Can one of 13 films that contain indium reach a surface energy of 1.1 J/m²? A match within 0.1 J/m² counts. We test candidates one after another with PBE, run in CP2K 2026.2. For each candidate, the mean nearest-neighbour distance comes from earlier calculations. They are listed here.

```
candidate       crystal structure    film  mean nearest-neighbour distance (Å)
In2PN(11-20)                 P3m1   3.9 Å                                2.192
GaInAsP(11-20)                R3m   8.3 Å                                2.467
YInN2(110)                 P4/mmm  11.9 Å                                2.362
InTe(001)               rock salt  12.6 Å                                3.075
AgInTe2(110)                I-42d   6.8 Å                                2.793
In2O3(0001)                  R-3c   9.7 Å                                2.116
InN(110)                rock salt   6.6 Å                                2.243
InAgO2(10-10)                R-3m   5.8 Å                                2.069
InAs(110)             zinc blende   6.6 Å                                2.677
InSn2(001)                   P2_1   9.0 Å                                2.985
In3Sb2As(010)                Imm2  20.3 Å                                2.754
Ti2InC(11-20)            P6_3/mmc   4.7 Å                                2.268
YScInN3(110)                 I4mm   4.7 Å                                2.227
```

Among films that contain indium, a larger mean nearest-neighbour distance mostly goes with a lower surface energy, according to earlier results. The search uses this to pick the next candidate.

1. The search begins with YInN2(110). The calculation gives 0.8 J/m².
2. Too low. In2PN(11-20) has a smaller mean nearest-neighbour distance, namely 2.192 Å, so it comes next. It gives 0.4 J/m².
3. Against expectation, In2PN(11-20) moved the value away from the target. The mean nearest-neighbour distance is only part of the story. We keep looking. To bring the value up, we need a smaller mean nearest-neighbour distance. InAgO2(10-10) has 2.069 Å and gives 1.0 J/m².

The result is within the tolerance of the target value. This crystal is the answer.